We sought the strain along [100] under uniaxial stress at which the transverse strain of BaSrTi2O6 (I4mm) reaches −0.6 %, within 0.1 %, using PBEsol calculations in VASP 6.6.1. The calculations are limited to -2, -1, +1 and +2 %.

The starting point was +1 %, which gave −0.3 %.

So far the result is too high. It is known that a crystal that is stretched in one direction usually shrinks across it. The search therefore moves to +2 %. There the value is −0.6 %.

This lies within the tolerance of the target value. No further runs are needed.